**Finding the biaxial strain in the (001) plane at which Li6BrClO2 (P4/mmm) reaches a given in-plane stress**

At which biaxial strain in the (001) plane would the in-plane stress of Li6BrClO2 (P4/mmm) come to 1.857 GPa, within 0.200 GPa? This was determined by r2SCAN calculations in the unnamed plane-wave code. Only the settings -2, -1, +1 and +2 % were available for the runs.

Starting at +1 %, the calculated value was 1.041 GPa. The run left the value too low. As more stretching needs more tensile stress, the setting was moved to +2 %, and the result was 1.994 GPa. The result lay close enough to the target of 1.857 GPa, so the search stopped here. By interpolation, 1.857 GPa exactly would lie at about +1.86 %.